The ionisation energy of BAs (zinc blende) should come to 5.417 eV, within 0.006 eV. I searched for the thickness of a film with (110) faces that does this, using HSE06@PBE in GPAW. I didn't relax the structures with the method used here. They had been relaxed with r2SCAN beforehand. The calculations can only be done at 6.8, 11.8, 16.9 and 22 Å, so those are the values to pick from.

I started at 16.9 Å. That gave 5.428 eV.

That was above the target, and one run can't show the direction. A second run at 6.8 Å gave 5.652 eV.

That step made it worse. I tried 22 Å on the opposite side. The result was 5.413 eV.

This lies within the tolerance of the target. The search took three runs.